A crystal with an effective hole mass of 1.377 mₑ, to within 0.060 mₑ, is to be found among 14 crystals that contain aluminium. Each candidate is calculated in turn with PBE in CP2K.

For each candidate, the band gap had already been calculated. These values are collected in the table below.

```
candidate            band gap (eV)
Lu2ScAlO6 (P-6m2)              2.8
AlInCu2W4O16 (C2)              0.9
AlGa4In3O12 (P-3m1)            1.6
AlGaB2P4 (P-42m)               0.8
Sc2AlInN4 (C2/m)               1.6
Al3In4As7 (C2)                 0.3
LaYAl2O6 (P-3m1)               3.4
AlCuSeS (Cc)                   1.1
ScAl2GaO6 (P2_1/c)             2.6
AlB2Sb3 (Imm2)                 0.3
AlGaSe3 (Cc)                   1.2
Al2GaSb2As (Imm2)              0.4
LuAl2BiO6 (R3)                 2.8
AlGa5N6 (Cm)                   2.0
```

Earlier results for crystals that contain aluminium show that those with a larger band gap mostly have a larger effective hole mass. This was used to guide the choice of candidates. The search begins with Al3In4As7, which gives 0.073 mₑ. A crystal with a larger band gap is required, as the last value is too low. AlGa5N6, whose band gap is 2.0 eV, yields 0.439 mₑ. With the result too low, LaYAl2O6 is taken next, as its band gap of 3.4 eV is larger. It gives 1.579 mₑ. Since the value is too high, a candidate with a smaller band gap is chosen. Lu2ScAlO6 (2.8 eV) gives 1.617 mₑ. The result for Lu2ScAlO6 has moved away from the target, against the rule of thumb, so the band gap is not all that counts. The search is continued. A crystal with a smaller band gap is required, as the last value is too high. ScAl2GaO6, whose band gap is 2.6 eV, yields 1.367 mₑ. The target of 1.377 mₑ is matched within the tolerance by this crystal, and the search was closed after five runs.